Calculations with PBEsol, carried out in the unnamed plane-wave code, are used to find the strain along [110] under uniaxial stress at which Pt2Si (I4/mmm) has a mean nearest-neighbour distance of 2.4663 Å, to within 0.0005 Å. At settings other than -2, -1, 0, +1 and +2 %, no runs could be done.

At 0 %, the first calculation yields 2.4635 Å.
It is known that stretching a crystal usually moves its atoms apart. With the current value too low, the search therefore moves to +1 %, where the result is 2.4661 Å.
Since this value satisfies the tolerance, the search terminates after two runs.